For LaNdBi2 (R-3m), we seek the biaxial strain in the (0001) plane at which the density comes to 8.192 g/cm³ within 0.020 g/cm³, using PBE calculations in VASP 6.6.1. Calculations are available only at -3, -1.5, 0, +1.5 and +3 %, so the answer must be chosen from these settings.

In the first run, at +3 %, the value obtained is 7.862 g/cm³. The value so far is too low. Since stretching a crystal usually lowers its density, the next run uses +1.5 %, which gives 7.929 g/cm³. A straight line through the last two runs reaches the target near -4.4 %. The nearest available setting, -3 %, gives 8.314 g/cm³. A straight line through the two latest results gives about -1.6 % for the target. The nearest available setting, -1.5 %, yields 8.186 g/cm³. The result is within the tolerance, which ends the search after four runs.